At what strain along [1-100] under uniaxial stress does the volume per atom of Al3AsP2 (P3m1) come to 21.617 Å³, within 0.010 Å³? This is settled by calculations with GFN1-xTB in tblite. Calculations are available only at -1.5, -0.75, 0, +0.75 and +1.5 %.

Starting at -1.5 %, the result is 21.316 Å³.

The value so far is too low. Since stretching a crystal usually gives it more volume, the next setting is 0 %, which gives 21.463 Å³.

A straight line through the last two runs reaches the target at about +1.57 %. The nearest available setting, +1.5 %, gives 21.611 Å³.

This is close enough to the target, and three runs suffice.